### A screen of crystals that contain selenium for a chosen maximum zone-centre phonon frequency without LO shift

We search 10 crystals that contain selenium for one with a maximum zone-centre phonon frequency without LO shift of 184 cm⁻¹, within 6 cm⁻¹, computing candidates one by one with PET-OMat-S in UPET.

Known values of mean atomic mass for all candidates:

| candidate | structure | mean atomic mass (u) |
|---|---|---|
| ZnCdSe2 | P-4m2 | 83.9 |
| MgCuSeS | Pmm2 | 49.7 |
| GaAuHg2Se3S | Cm | 117.1 |
| Mg2Cd3SeS4 | Imm2 | 59.3 |
| MgZn3Cd3Se7 | R3m | 79.3 |
| Na3YZnSe4 | P-43m | 59.9 |
| Mg3Zn5SeS7 | P3m1 | 44.0 |
| CrAgSe2 | R-3m | 79.5 |
| Cd2Ge2Te3Se | Pmmm | 104.0 |
| Sc2AgAsSe2 | I-4m2 | 71.8 |

Among crystals that contain selenium, a higher mean atomic mass has mostly gone with a lower maximum zone-centre phonon frequency without LO shift in earlier results, and the search uses this as a guide.

1. We start with CrAgSe2, which gives 234 cm⁻¹.
2. Too high. Moving to a higher mean atomic mass, we try ZnCdSe2 (83.9 u) and get 185 cm⁻¹.

The search is therefore over: this crystal meets 184 cm⁻¹.